At what strain along [010] under uniaxial stress is the uniaxial stress of B7SbN8 (Cm) 5.0 GPa, to within 1.0 GPa? We find out with GFN1-xTB calculations in tblite 0.8.0. Runs are possible only at -1.5, -0.75, +0.75 and +1.5 %.

A run at +1.5 % opens the search with 9.4 GPa. The current result is too high. It is known that more stretching needs more tensile stress. This points to −0.75 %, which gives −5.1 GPa. By a straight line through the two latest runs, the target falls at about +0.82 %. The closest setting, +0.75 %, yields 4.8 GPa. That is within the tolerance. The search ends after three runs.